## Matching a target band gap within a set of crystals that contain sulfur

Which of 13 crystals that contain sulfur has a band gap of 2.73 eV, within 0.10 eV? We calculate the band gap with WC in Elk 10.4.9, one candidate at a time. Before these calculations, the structures had been relaxed with HSE06. Each candidate has a known mean atomic mass, as follows:

| candidate | mean atomic mass (u) |
|---|---|
| Mg3ZnS4 (P-43m) | 33 |
| GaInCu2S4 (I-4) | 55 |
| CuInS2 (I-42d) | 61 |
| Mg6SeS5 (P-62m) | 32 |
| SnS2 (I-42d) | 61 |
| Mg3ZnSe2S2 (Cmm2) | 45 |
| Cd6SeS5 (P-62m) | 76 |
| AlAuS2 (I-42d) | 72 |
| SnSeS (I2_12_12_1) | 77 |
| Al2CuAuS4 (I-4) | 55 |
| CdS (wurtzite) | 72 |
| AlCuS2 (I-42d) | 39 |
| GaCuS2 (I-42d) | 49 |

In crystals that contain sulfur, mean atomic mass and band gap mostly move in opposite directions: a higher mean atomic mass goes with a smaller band gap. Earlier results show this, and we use it here.

First candidate: Al2CuAuS4. Result: 1.14 eV. The result is below the target. Next: a crystal with a lower mean atomic mass, namely Mg3ZnS4 (33 u). Result: 2.79 eV. So the search ends with this crystal, close enough to 2.73 eV.